The goal is the biaxial strain in the (001) plane that brings the density of C (diamond) to 3.611 g/cm³, within 0.005 g/cm³. We calculate with PBE+D4 in the unnamed plane-wave code. The data set contains runs at -1.5, -1, -0.5 and 0 % only.

Starting at 0 %, the calculation gives 3.545 g/cm³. The current value is too low, and stretching a crystal usually lowers its density. The search therefore continues with −0.5 %, where it finds 3.576 g/cm³. A linear estimate from the last two runs puts the target near −1.06 %. We run at −1 %, the closest setting available, and obtain 3.608 g/cm³. This lies within the tolerance, so the search stops.